A change in volume per atom of 0.797 %, to within 0.100 %, is wanted from among 12 point defects in crystals that contain selenium. The change in volume per atom is worked out in UPET with PET-OMat-S+D3(BJ), one crystal at a time.

Values of distance to the site's neighbours for the candidates come from earlier calculations and are given below.

| candidate | crystal structure | defect | mean distance to neighbours (Å) |
|---|---|---|---|
| Ga8Se7S | Cm | Ge-doped, cell of 32 atoms | 2.4391 |
| ZrHf2Se4S2 | P3m1 | As-doped, cell of 36 atoms | 2.6545 |
| Ga2SeS | P-6m2 | Sb-doped, cell of 32 atoms | 2.6133 |
| Se | P3_121 | Bi-doped, +3% biaxial strain in the (0001) plane, cell of 27 atoms | 2.7708 |
| BiSbSe2Br2 | P2_1/m | As-doped, cell of 24 atoms | 2.7175 |
| GaSe | P6_3/mmc | 25% Bi, −0.8% biaxial strain in the (0001) plane | 2.8535 |
| Hf5Se4S6 | P3m1 | Y-doped, cell of 45 atoms | 2.6857 |
| W4Te2Se3S3 | P3m1 | Cl-doped, cell of 36 atoms | 2.4496 |
| W2Mo2SeS7 | Cm | Sb-doped, cell of 24 atoms | 2.7623 |
| Sn2SeS3 | Cm | Al-doped, cell of 24 atoms | 2.4782 |
| Al2TeSe | P3m1 | Zn-doped, cell of 32 atoms | 2.5227 |
| WMo3Se6S2 | Cm | Cr-doped, cell of 24 atoms | 2.4032 |

Earlier results suggest a rule for point defects in crystals that contain selenium. Those with a larger distance to the site's neighbours mostly show a larger change in volume per atom, and the next candidate is picked accordingly.

The search starts with Al-doped Sn2SeS3, whose change in volume per atom comes out at -3.186 %.

Too low. The next candidate should have a larger distance to the site's neighbours, so Bi-doped Se (2.7708 Å) is tried. It gives 0.784 %.

This crystal is the one sought. The search is complete after two runs.